One by one, 9 films with (11-20) faces that contain phosphorus can be calculated with PBEsol in VASP 6.6.1. The question is which of them has an ionisation energy of 5.29 eV, within 0.01 eV. From earlier calculations, the mean nearest-neighbour distance of each candidate is already known:

```
candidate          crystal structure    film  mean nearest-neighbour distance (Å)
In3AsP2(11-20)                  P3m1   4.2 Å                                 2.51
Al3In2AsP4(11-20)                R3m   8.0 Å                                 2.39
Al4GaSb4P(11-20)                 R3m   8.5 Å                                 2.56
Ga2PN(11-20)                     R3m   3.5 Å                                 1.96
CdGeAsP(11-20)                   R3m   4.1 Å                                 2.33
Al3In2P5(11-20)                  R3m   8.0 Å                                 2.39
Al2GaAs2P(11-20)                P3m1   5.9 Å                                 2.39
GaInP2(11-20)                    R3m   8.0 Å                                 2.38
GaAlP2(11-20)                   P3m1  11.5 Å                                 2.33
```

Earlier results for films with (11-20) faces that contain phosphorus show that those with a larger mean nearest-neighbour distance mostly have a lower ionisation energy. This guides the choice of the next candidate.

First up is Al3In2P5(11-20), which gives 5.55 eV.

Since the result is too high, the search turns to Al4GaSb4P(11-20), whose mean nearest-neighbour distance is larger at 2.56 Å. Its result is 4.93 eV.

A straight line through the last two results puts the target at a mean nearest-neighbour distance of about 2.46 Å. Of the crystals left, In3AsP2(11-20) comes nearest, at 2.51 Å, and gives 5.29 eV.

That matches the target of 5.29 eV within the tolerance, so the search ends with this crystal.